# Locating a crystal with a chosen maximum zone-centre phonon frequency without LO shift among crystals of four elements

Using PET-OMat-S in UPET, we went through 9 crystals of four elements one candidate at a time, looking for one with a maximum zone-centre phonon frequency without LO shift of 542 cm⁻¹, within 20 cm⁻¹. Earlier calculations give the volume per atom for every candidate, as summarised in the following table.

| candidate | volume per atom (Å³) |
|---|---|
| Cd2Fe3Co3C2 (P4mm) | 11.44 |
| LiGe2BiO6 (P4/mmm) | 10.91 |
| GaInBiAs (Pmm2) | 31.58 |
| Ga3In2As4P (R3m) | 25.55 |
| Fe2Ni2PdPt3 (Pmm2) | 13.64 |
| Hf2NbVO8 (I-4) | 11.01 |
| Mg6TeSe4S (P3m1) | 27.44 |
| TiSiSnC (Pmm2) | 17.67 |
| SrTiBi2O6 (R32) | 16.82 |

Earlier work on crystals of four elements shows that their volume per atom and maximum zone-centre phonon frequency without LO shift mostly move in opposite directions: a larger volume per atom tends to mean a lower maximum zone-centre phonon frequency without LO shift. This informs our choice.

For GaInBiAs, the first candidate, we obtain 196 cm⁻¹.

To bring the result up, we pick a crystal with a smaller volume per atom, namely TiSiSnC (17.67 Å³), and obtain 797 cm⁻¹.

From a linear estimate based on the last two results, the target corresponds to a volume per atom near 23.57 Å³. The closest remaining candidate is Ga3In2As4P (25.55 Å³), which yields 313 cm⁻¹.

At this point the search ends without a match. Going by the results so far and the rule that guided the search, the crystal we are looking for should have a volume per atom between 17.67 Å³ and 25.55 Å³, yet none of the untried candidates falls in that range. The closest we came was Ga3In2As4P, with 313 cm⁻¹.